Search over biaxial strain in the (001) plane for a target strain normal to the plane in Hf3CN2 (P2_1/m)

Calculations with PET-OMAD-S in UPET determine at which biaxial strain in the (001) plane the strain normal to the plane of Hf3CN2 (P2_1/m) comes to -1.4 % within 0.2 %. The available settings are limited to -2, -1, +1 and +2 %.

We start at +1 % and obtain -0.7 %. So far the result is too high. From physics, a crystal that is stretched in a plane usually gets thinner across it. This points to +2 %, and the run gives -1.4 %. The result meets the target of -1.4 % within the tolerance, so the search stops after two runs.